**Finding the thickness of a film with (11-20) faces that gives Cs2PtI3Cl3 (R3m) a chosen band gap**

The question here is at which thickness of a film with (11-20) faces the band gap of Cs2PtI3Cl3 (R3m) reaches 1.309 eV, to within 0.020 eV. We answer it with PBEsol calculations in SIESTA 5.4.2. The structures themselves come from an earlier relaxation with PBE, not from the method used for the properties. The calculations can only be run at the following settings: 4, 8, 12.1 and 16.1 Å.

We begin at 4 Å and obtain 1.472 eV. With the starting setting at one extreme and its result too high, the remaining options all lay in one direction. Following that direction, 8 Å was run next and gave 1.299 eV. This meets the target within the tolerance, and the search stops here. All together, two runs were made.